### A target shear modulus among crystals that contain indium

The task is to find, among 9 crystals that contain indium, a crystal with a shear modulus of 24.4 GPa, to within 1.0 GPa, calculating one candidate at a time with SevenNet-l3i5 in SevenNet. From earlier calculations we already know the volume per atom of each candidate, which is listed here:

| candidate | structure | volume per atom (Å³) |
|---|---|---|
| In5BiSb4 | R3m | 37.41 |
| GaInSe2 | P2/m | 24.47 |
| Mg3In2O5F2 | I4/mmm | 13.52 |
| InN | wurtzite | 16.11 |
| ScInN2 | Pmm2 | 12.35 |
| In2CO | R-3m | 14.01 |
| GaInSe2 | P4/mmm | 24.05 |
| Ga3InSb4 | P-43m | 31.32 |
| In2Ni3Bi2 | C2/m | 19.75 |

Earlier results for crystals that contain indium show that a larger volume per atom mostly goes with a lower shear modulus, and we use that to pick the next candidate.

First up is GaInSe2 (P4/mmm), which gives 20.7 GPa.

The value is too low. The next choice is therefore In2Ni3Bi2, which has a smaller volume per atom of 19.75 Å³, and its result is 24.9 GPa.

That matches the target of 24.4 GPa, so this is the crystal the search was after.